Screening of crystals of four elements for a given band gap

This search aims to identify, among 12 crystals of four elements, one whose band gap equals 0.40 eV within 0.10 eV. The band gap of each candidate is computed individually with vdW-DF-cx in Quantum ESPRESSO 7.5. The underlying structures are those obtained from an earlier relaxation with PBEsol.

For all candidates, the mean atomic mass is available beforehand, as listed below.

| candidate | mean atomic mass (u) |
|---|---|
| Mg3Zn3W2N8 (Pm) | 46.80 |
| AgBi2S3Cl (P2_1/m) | 93.92 |
| ZrSi2Ge2C (Imm2) | 50.78 |
| Al3Ga3In2N8 (Pm) | 39.49 |
| K2LaAlTe4 (C2/m) | 94.31 |
| Ge5TeSe2S2 (R-3m) | 71.28 |
| GaCu2BS4 (I-4) | 41.98 |
| SrCa2Ti3O9 (Amm2) | 30.36 |
| Si2Ge2PbC (Imm2) | 70.11 |
| CsGeI2Cl (P4/mmm) | 98.96 |
| K2CaC2O6 (R-3m) | 21.66 |
| ScAlTe2H2 (Pmm2) | 54.86 |

Earlier results for crystals of four elements show that those with a higher mean atomic mass mostly have a smaller band gap. This guides the choice of candidates. The first candidate is K2CaC2O6, with a calculated band gap of 4.55 eV. The result lies above the target. Moving to a higher mean atomic mass, the next candidate is K2LaAlTe4 (94.31 u), which gives 0.43 eV. This lies within the tolerance, and the crystal is accordingly the one being looked for.